## Locating a crystal of required Young's modulus among crystals of space group Cmc2_1

Among 10 crystals of space group Cmc2_1 we look for a crystal whose Young's modulus is 60.7 GPa to within 10.0 GPa. Each candidate is calculated separately with PET-MAD-S 1.6, using UPET. Values of volume per atom, known from earlier calculations, are as follows for each candidate.

\begin{tabular}{lr}
\hline
candidate & volume per atom (Å³) \\
\hline
Ba2YScSe5 & 29.9 \\
Mg2AsN3 & 12.0 \\
Ga2BP3 & 16.9 \\
InB2N3 & 8.2 \\
GeSn3C2 & 19.5 \\
Al3SbAs2 & 25.0 \\
BaSrSi2N4 & 14.5 \\
Ba2SnAs2 & 33.3 \\
Si2As2O & 20.4 \\
ZrWMoN3 & 10.8 \\
\hline
\end{tabular}

For crystals of space group Cmc2_1, earlier results suggest that a larger volume per atom usually comes with a lower Young's modulus, so the choice follows that trend. We start with InB2N3, which gives 461.3 GPa. A candidate with a larger volume per atom should bring the value down. The next one is Ba2SnAs2, whose volume per atom is 33.3 Å³, and it gives 47.1 GPa. Linear estimate from the last two results: the target should lie at a volume per atom near 32.5 Å³. The closest remaining candidate is Ba2YScSe5, with 29.9 Å³. Its result is 58.4 GPa. This matches the target of 60.7 GPa within the tolerance. The crystal sought has been found.